## Finding the biaxial strain in the (0001) plane that gives ZrSiC2 (R3m) a chosen minimum direct gap

At which biaxial strain in the (0001) plane does the minimum direct gap of ZrSiC2 (R3m) reach 1.646 eV, within 0.010 eV? Calculations with G0W0@PBEsol in VASP 6.6.1 answer the question. All structures used here had previously been relaxed with PBE. Calculations are available only at 0, +1.5, +3 and +4.5 %.

The search begins at 0 %, which gives 1.426 eV.

The search began at the end of the range of settings, where the result came out too low. This leaves settings on one side only. With +1.5 % the calculation gives 1.501 eV.

A linear estimate from the two latest runs gives about +4.4 %. Running at +4.5 %, the closest available setting, yields 1.652 eV.

Since the value is now within the tolerance, no further runs are needed. The search took three runs in all.